**Fermi velocity across crystals of two elements: looking for a match**

I am searching 14 crystals of two elements for a Fermi velocity of 3.226 ×10⁵ m/s, within 0.300 ×10⁵ m/s, calculating one candidate at a time with rMS-RPBEl in VASP 6.6.1. From earlier calculations I already have the volume per atom of each candidate:

| candidate | structure | volume per atom (Å³) |
|---|---|---|
| Pt3W | I4/mmm | 14.98 |
| NbTe | NiAs type | 21.10 |
| AsTe2 | CdI2 type | 27.44 |
| NbSe | NiAs type | 17.56 |
| NbAu2 | P6/mmm | 16.95 |
| MnSi | CsCl type | 10.68 |
| NbSi2 | I4/mmm | 14.66 |
| PtRu | WC type | 14.25 |
| IrSi | CsCl type | 13.21 |
| GeSn2 | fluorite | 27.48 |
| CdTe | rock salt | 28.14 |
| Pt2Si | I4/mmm | 15.32 |
| Cu2O | antifluorite | 11.28 |
| TaCo3 | Cu3Au type | 11.68 |

Earlier results for crystals of two elements show that those with a larger volume per atom mostly have a higher Fermi velocity. I use this to choose the next candidate.

For NbSe, the first candidate, the result is 5.080 ×10⁵ m/s. Too high. I moved to IrSi, whose volume per atom is smaller (13.21 Å³), and got 3.254 ×10⁵ m/s. Good enough: this crystal meets the target, and it took two runs.